Target: an electron affinity of 3.191 eV, within 0.080 eV. Candidates: 11 films that contain selenium. Method: PBEsol in GPAW 26.7.0, one candidate at a time.

The following table gives the known band gap of the candidates. All values are from earlier calculations.

```
candidate         crystal structure    film  band gap (eV)
CaSe(001)                 rock salt  11.8 Å          2.079
NaAuSe(11-20)              P6_3/mmc   6.6 Å          1.260
Mg2SeS(010)                    Pmmn  10.6 Å          2.047
MnCdTeSe(11-20)                 R3m   8.7 Å          0.258
Cu4SeO(110)                   P-43m  13.2 Å          0.370
InAuSe2(11-20)                  R3m   4.3 Å          1.778
MgHgSe2(11-20)                  R3m  10.7 Å          1.172
TiSnSe4(110)                   Imma   7.8 Å          0.244
Ge3SnTe2Se2(010)                 Cm  10.3 Å          0.495
CdPb2SeS2(10-10)              P-3m1   7.1 Å          1.048
TeSe5(100)                       C2  21.1 Å          0.445
```

The choice follows a trend seen in earlier results for films that contain selenium. When the band gap is larger, the electron affinity is mostly smaller.

1. We start with MgHgSe2(11-20). It gives 4.542 eV.
2. This is too high. So a crystal with a larger band gap is next: CaSe(001), with 2.079 eV. It gives 2.730 eV.
3. By a straight line through the last two points, the target lies at a band gap near 1.848 eV. We pick InAuSe2(11-20), with 1.778 eV. It gives 3.843 eV.
4. Linear estimate: a band gap of about 1.954 eV. Nearest remaining candidate: Mg2SeS(010) (2.047 eV). Result: 3.048 eV.

The search ends without a match. Based on the results so far and the search rule, the wanted crystal should have a band gap between 1.778 eV and 2.047 eV. No untried candidate has a band gap in that range. The closest result was for Mg2SeS(010), with 3.048 eV.